Using MACE-MPA-0+D3(BJ) in MACE 0.3.16, we calculate the surface energy of 11 films with (10-10) faces one by one until a value of 1.229 J/m², within 0.050 J/m², is found. The following table lists the mean nearest-neighbour distance of the candidates, taken from earlier calculations.

```
candidate,crystal structure,film,mean nearest-neighbour distance (Å)
GaInO3(10-10),P6_3/mmc,8.6 Å,1.9818
LaCuO2(10-10),R-3m,7.8 Å,1.9000
ZnTe(10-10),wurtzite,11.1 Å,2.6107
Sc2GaInO6(10-10),P-3m1,8.7 Å,2.0388
MgS(10-10),P6_3mc,10.5 Å,2.3718
InP(10-10),wurtzite,3.6 Å,2.5132
Zn2CdSe3(10-10),P6_3mc,10.6 Å,2.4689
CdTe(10-10),wurtzite,4.0 Å,2.7864
MgZnO2(10-10),R-3m,5.2 Å,1.9459
Na3Sb(10-10),P6_3/mmc,9.2 Å,2.9470
RhAgO2(10-10),P6_3/mmc,7.9 Å,2.0368
```

Earlier results for films with (10-10) faces link a larger mean nearest-neighbour distance to a lower surface energy in most cases, and the candidates are chosen accordingly.

For ZnTe(10-10), the first candidate, the surface energy comes out as 0.371 J/m². To raise the result, we select RhAgO2(10-10), with a smaller mean nearest-neighbour distance of 2.0368 Å. Its value is 1.199 J/m². This matches the target of 1.229 J/m², so the search ends with this crystal.